### Search over strain along [010] under uniaxial stress for the mean nearest-neighbour distance of Zr2SnPbO6 (Pmm2)

The aim was a mean nearest-neighbour distance of 2.1314 Å for Zr2SnPbO6 (Pmm2), with a tolerance of 0.0005 Å, reached by varying the strain along [010] under uniaxial stress. All runs were done in SevenNet at the SevenNet-l3i5 level. Runs were available for -0.75, 0, +0.75 and +1.5 %, and only for these.

The first run, at 0 %, gave 2.1348 Å.

It is known that stretching a crystal usually moves its atoms apart. With the value too high, -0.75 % was chosen next and gave 2.1315 Å. This lay close enough to 2.1314 Å, and the search was ended after two runs.